**Picking out one of the crystals that contain sodium by its isotopically pure lattice thermal conductivity at 300 K**

Among 10 crystals that contain sodium, I looked for one with an isotopically pure lattice thermal conductivity at 300 K of 2.46 W/(m K) (within 0.30 W/(m K)), calculating the candidates one after another with PET-MAD-S 1.6 in UPET. The table below gives the mean atomic mass of each candidate, which is already available.

```
candidate     structure  mean atomic mass (u)
NaAlO2         P4_12_12                    20
NaNbS2         P6_3/mmc                    45
NaSrAs            P-62m                    62
Na2O             rutile                    21
Na2S       antifluorite                    26
Na2Te      antifluorite                    58
CsNaS            P4/nmm                    63
NaSrP             P-62m                    47
RbNaS            P4/nmm                    47
Na2O       antifluorite                    21
```

Earlier results for crystals that contain sodium show that those with a higher mean atomic mass mostly have a lower isotopically pure lattice thermal conductivity at 300 K, which helps guide the choice of the next candidate.

The search begins with Na2Te, for which the isotopically pure lattice thermal conductivity at 300 K is 3.72 W/(m K). Being too high, this calls for a candidate with a mean atomic mass that is higher. CsNaS, at 63 u, gives 1.55 W/(m K). Drawing a straight line through the two most recent results suggests a mean atomic mass near 61 u, so the next candidate is NaSrAs, with 62 u, which yields 2.31 W/(m K). This is the crystal we were looking for, so the search stops here.